## Progress on finding the strain along [110] under uniaxial stress that gives Al2SbAs (P-4m2) the wanted transverse strain

The question for this part of the work was at what strain along [110] under uniaxial stress the transverse strain of Al2SbAs (P-4m2) comes to -0.32 %, within 0.07 %. We answered it with PET-MAD-S 1.6 calculations in UPET. Only the settings -2, -1, +1 and +2 % were available for runs, and no values between them have been computed.

At -2 %, the first calculation returned 0.68 %.

The value obtained so far was too high, and since a crystal that is stretched in one direction usually shrinks across it, the search moved to +1 %, which gave -0.32 %. The run at +1 % gave -0.32 %, which satisfies the target of -0.32 %. In total the search took two runs.